For MoSiC2 (P3m1), I searched for the pressure that gives a change in volume per atom of -1.8 % within 0.2 %, using PET-MAD-S 1.6 in UPET. Only 4, 8, 12 and 16 GPa can be run, and nothing in between.

At 12 GPa the result is -5.0 %.

The value is below target. To find the direction, a second run at 16 GPa gives -6.3 %.

A straight-line estimate through the last two runs gives about 2.2 GPa. Running the nearest setting, 4 GPa, yields -1.8 %.

This meets the target within the tolerance. Total: three runs.